## Tuning the heat capacity at 300 K of Ge (diamond) by share of Ge replaced by C

At which share of Ge replaced by C does the heat capacity at 300 K of Ge (diamond) come to 9.9 J/(K·mol of atoms), within 0.8 J/(K·mol of atoms)? Calculations with PBEsol in VASP answer this. Runs are available only at the following settings: 0, 37.5, 50, 87.5 and 100 %.

A first run at 50 % yields 16.5 J/(K·mol of atoms). Too high so far. To find out which way to move, a second run is done at 37.5 %, with a result of 19.3 J/(K·mol of atoms).

A straight line through the last two runs reaches the target at about 79 %. The nearest available setting is 87.5 %, which gives 10.3 J/(K·mol of atoms). That is within the tolerance, so the search ends here.

The table below lists all of these runs in the order in which they were made.

```
share replaced (%)	isobaric heat capacity at 300 K (J/(K·mol of atoms))
50	16.5
37.5	19.3
87.5	10.3
```